## Dependence of the surface energy of WGe2 (I4/mmm) on thickness of a film with (101) faces

For WGe2 (I4/mmm), the thickness of a film with (101) faces is sought that gives a surface energy of 1.517 J/m² to within 0.003 J/m². Each setting is evaluated with r2SCAN in the unnamed plane-wave code. Because the runs were restricted to 6.1, 9.2, 12.3 and 15.3 Å, intermediate settings are not considered here.

At 6.1 Å, the initial calculation yields 1.666 J/m². Because the opening run at the extreme end of the range already produced a value above the target, the search could move in one direction only. At 12.3 Å the result was 1.516 J/m². With this value inside the tolerance, no further runs are needed.